For BaTiO3 (R3m), find the strain along [0001] under uniaxial stress that gives a mean nearest-neighbour distance of 2.0616 Å, to within 0.0010 Å. You compute each setting with PBEsol in GPAW 26.7.0. For this task, you pick your runs from -3, -1.5, 0, +1.5 and +3 % and from nothing else.

The search begins at 0 %, which gives 2.0674 Å. This lies too high. To learn which way the value moves, a second run at +3 % follows, giving 2.0566 Å. Drawing a straight line through the last two results puts the target near +1.6 %. The run at +1.5 %, the nearest setting, gives 2.0622 Å. That meets the target within the tolerance. The search ends here, after three runs.